Biaxial strain in the (100) plane as a means of setting the volume per atom of KNbCuN2 (P-4m2)

This study seeks the biaxial strain in the (100) plane that brings the volume per atom of KNbCuN2 (P-4m2) to 17.11 Å³, within 0.03 Å³, by means of PBEsol calculations with VASP. The available runs are restricted to settings of -0.8, 0, +0.8 and +1.6 %.

The first run, at −0.8 %, gives 16.58 Å³.

The current value is too low. As stretching a crystal usually gives it more volume, the appropriate next setting is 0 %, for which the calculation returned 16.75 Å³.

A linear estimate based on the last two runs places the target near +1.69 %. The closest available setting is +1.6 %, which yields 17.10 Å³.

The result agrees with the target of 17.11 Å³ within the tolerance, which concludes the search.